Which of the crystals that contain tantalum has the maximum zone-centre phonon frequency without LO shift I was after

The question is which of 12 crystals that contain tantalum has a maximum zone-centre phonon frequency without LO shift of 764.6 cm⁻¹, within 30.0 cm⁻¹. I calculated the maximum zone-centre phonon frequency without LO shift one candidate at a time with PBE in VASP 6.6.1. For each candidate I already had the mean atomic mass, shown in this table.

| candidate | mean atomic mass (u) |
|---|---|
| K2TaVO6 (Fm-3m) | 40.6 |
| TaZn2Ru (Heusler) | 103.2 |
| TaNbSb2 (Imm2) | 129.3 |
| HfTaN2 (P-3m1) | 96.9 |
| ZrTaC (P3m1) | 94.7 |
| Hf2Ta3C5 (I4/mmm) | 96.0 |
| Li2TaNbO6 (Fm-3m) | 38.4 |
| Ta2Zn2O7 (Fd-3m) | 55.0 |
| YTaPb2O6 (Amm2) | 78.0 |
| LiTaO3 (R-3) | 47.2 |
| Li2TaCo3O8 (R-3m) | 35.7 |
| TaAlPb2O6 (Pmm2) | 71.8 |

I chose the next candidate using a trend from earlier results: for crystals that contain tantalum, a higher mean atomic mass mostly means a lower maximum zone-centre phonon frequency without LO shift.

For Hf2Ta3C5, my first candidate, the maximum zone-centre phonon frequency without LO shift is 636.9 cm⁻¹. The value is too low, so YTaPb2O6 is tried next for its lower mean atomic mass of 78.0 u. It gives 777.5 cm⁻¹. So this is the crystal I was looking for.